PdPb2 (I4/mcm): which pressure gives a volume per atom of 23.176 Å³, to within 0.020 Å³? Calculations with r2SCAN in VASP should answer this. Calculations are limited to the settings 0, 0.5, 1 and 1.5 GPa.

First run at 1.5 GPa: 23.049 Å³. As the value is too low and pressure lowers the volume per atom, the search moves to 0.5 GPa. This gives 23.334 Å³. From a linear estimate the target lies at about 1.05 GPa. The run at 1 GPa, as near as is available, gives 23.188 Å³. Inside the tolerance, so search finished. Total: three runs.

Summary of the runs above, earliest first.

| pressure (GPa) | volume per atom (Å³) |
|---|---|
| 1.5 | 23.049 |
| 0.5 | 23.334 |
| 1 | 23.188 |